The aim is to find the biaxial strain in the (001) plane at which the volume per atom of VCoSi (Pnma) reaches 11.886 Å³, to within 0.040 Å³. The volume per atom is calculated with PET-OMAD-S in UPET 0.3.1. Calculations are available only at the following settings: -3, -1.5, 0, +1.5 and +3 %.

Starting at 0 %, the result is 11.660 Å³. As the result to date is too low, and because stretching a crystal usually gives it more volume, the search moves to +3 %. This gives 12.121 Å³. A linear estimate based on the last two runs gives about +1.5 %. Taking the nearest available setting, +1.5 %, the result is 11.889 Å³. The result agrees with the target of 11.886 Å³ within the tolerance, so the search stops here.